## Search over biaxial strain in the (001) plane for a target mean nearest-neighbour distance of AlGaAg2S4 (I-4)

Calculations (WC, SIESTA 5.4.2) are used to find at which biaxial strain in the (001) plane the mean nearest-neighbour distance of AlGaAg2S4 (I-4) equals 2.3391 Å, to within 0.0005 Å. The available settings are limited to 0, +0.8, +1.6 and +2.4 %.

The first run is made at 0 %. Result: 2.3355 Å.

Because stretching a crystal usually moves its atoms apart, and the value obtained so far is too low, the search was moved to +1.6 %. This run gave 2.3421 Å.

A straight line through the last two runs reaches the target at about +0.87 %. The nearest available setting, +0.8 %, gives 2.3388 Å.

This is within the tolerance, and the search ends.

The table below lists each run described above, in the sequence in which it was made.

| strain (%) | mean nearest-neighbour distance (Å) |
|---|---|
| 0 | 2.3355 |
| 1.6 | 2.3421 |
| 0.8 | 2.3388 |